This page records a search among 12 crystals that contain indium for a transverse speed of sound of 2.075 km/s (tolerance 0.090 km/s). Calculations were done one by one with PET-OMAD-S in UPET.

From earlier calculations I have the volume per atom for every candidate:

```
candidate,structure,volume per atom (Å³)
InAlN2,I-42d,12.7
In5As3N2,R3m,22.7
In3AsP2,P3m1,26.3
Ga3InSb3As,R3m,28.4
Sc6InSnC2,Fm-3m,18.1
Ga2In2SbP3,Cmm2,24.7
Na2LiInP2,P-4m2,20.3
Y9Sc2InN12,C2/m,13.6
InAg6Si,P4/mmm,16.9
GaInS3,Cm,21.0
Sc3InN4,Pm-3m,11.5
ScInN2,I4_1/amd,11.9
```

In earlier results for crystals that contain indium, the transverse speed of sound is mostly lower when the volume per atom is larger. This trend guides the choice.

The first candidate is InAlN2, and its transverse speed of sound comes out as 3.653 km/s. Too high. I moved to GaInS3, whose volume per atom is larger at 21.0 Å³, and got 2.331 km/s. The linear estimate from the last two points gives a volume per atom of about 22.6 Å³. Of the remaining crystals, In5As3N2 comes closest at 22.7 Å³, with 2.034 km/s. That is close enough to 2.075 km/s, so the search ends with this crystal.